This entry looks for a maximum zone-centre phonon frequency without LO shift of 417.6 cm⁻¹, to within 20.0 cm⁻¹, among 11 crystals of space group C2/m, calculating one candidate at a time with MACE-MPA-0 in MACE. The table below collects the mean nearest-neighbour distance of each candidate, known from previous calculations.

```
candidate   mean nearest-neighbour distance (Å)
CuAu5Sn6                                   2.78
NaLiY2Se4                                  2.89
TiW4                                       2.73
Co5NiIr2                                   2.56
CoNi4Si10                                  2.33
Hf4Al6CuAu                                 2.72
AlRuBi2O6                                  1.99
Sr3Pt2O7                                   2.15
W6C5                                       2.07
In4PIO4                                    2.29
Si2Ge                                      2.38
```

Earlier results for crystals of space group C2/m show that those with a larger mean nearest-neighbour distance mostly have a lower maximum zone-centre phonon frequency without LO shift. This guides the choice among the candidates.

The search starts with TiW4, whose maximum zone-centre phonon frequency without LO shift comes out at 283.5 cm⁻¹. Too low. Next is Co5NiIr2, which has a smaller mean nearest-neighbour distance (2.56 Å), giving 236.1 cm⁻¹. So the rule of thumb fails for Co5NiIr2, whose result moved away from the target. Other factors besides mean nearest-neighbour distance are at work, and the search continues. With the value too low, In4PIO4 comes next for its smaller mean nearest-neighbour distance of 2.29 Å, and it gives 559.2 cm⁻¹. A linear estimate from the last two results places the target near a mean nearest-neighbour distance of 2.41 Å. The closest remaining candidate is Si2Ge (2.38 Å), which gives 413.3 cm⁻¹. Found it. This crystal meets the tolerance after four runs.